The pressure is to be found at which MoAsBr (R3m) has a mean nearest-neighbour distance of 2.5656 Å, within 0.0005 Å. Calculations are done with PBE+D3(BJ) in VASP. No settings other than 0, 0.5, 1 and 2 GPa are available for runs.

A first run at 0.5 GPa gives 2.5629 Å. So far the result is too low. It is known that pressure usually brings the atoms closer together. The next setting was therefore 0 GPa, which gave 2.5656 Å. This result lies within the tolerance, so no further runs are needed. Total: two runs.